Our question: among 11 crystals that contain tellurium, which one has a minimum direct gap of 2.644 eV, to within 0.080 eV? Each candidate is calculated separately with HSE06 in the unnamed code. Before these calculations, the crystal structures had been relaxed with a different method, PBE. For every candidate, the mean atomic mass is already known. The table lists it.

```
candidate           mean atomic mass (u)
Li2CdSiTe4 (I-4)                   83.10
CdPbTeS (R3m)                     119.82
Zn3Be2Te3Se2 (R3m)                 75.49
Pb4Te2SeS (P2/m)                  149.38
ZnHgTeS (P-4m2)                   106.41
Mg3TeS2 (P3m1)                     44.11
Zn3Cd2Te3Se2 (R3m)                 96.17
WTeO6 (P4mm)                       50.93
Ge4Te2SeS (P2/m)                   82.09
LiYTeSe (P3m1)                     75.60
ZrAg2PbTe4 (Cmm2)                 128.07
```

Earlier results tell us something helpful about crystals that contain tellurium: those with a higher mean atomic mass mostly have a smaller minimum direct gap. We let this guide the search.

1. We start with Pb4Te2SeS. The calculation gives 1.032 eV.
2. We are below the target, so we go to Li2CdSiTe4, whose mean atomic mass of 83.10 u is lower. This gives 2.522 eV.
3. From a linear estimate through the last two points, the target lay near a mean atomic mass of 77.67 u. The nearest candidate left was LiYTeSe, with 75.60 u. Its result was 2.676 eV.

This crystal matches the target closely enough, and the search is complete.